At which biaxial strain in the (0001) plane does the effective electron mass of TiSiC2 (P6_3mc) come to 0.388 mₑ, within 0.004 mₑ? This is determined by calculations with PBEsol in GPAW 26.7.0. Only -1.5, 0, +1.5 and +3 % are available as settings for the runs.

The initial calculation is made at 0 % and returns 0.358 mₑ.

The value falls short of the target. To establish which way to go, a run at +3 % follows. It gives 0.425 mₑ.

A straight line through the two latest points meets the target near +1.3 %, so +1.5 % is chosen. Result: 0.390 mₑ.

This agrees with the target within tolerance, which ends the search.

The following table records each of the runs above in the sequence in which they were made.

| strain (%) | electron mass (mₑ) |
|---|---|
| 0 | 0.358 |
| 3 | 0.425 |
| 1.5 | 0.390 |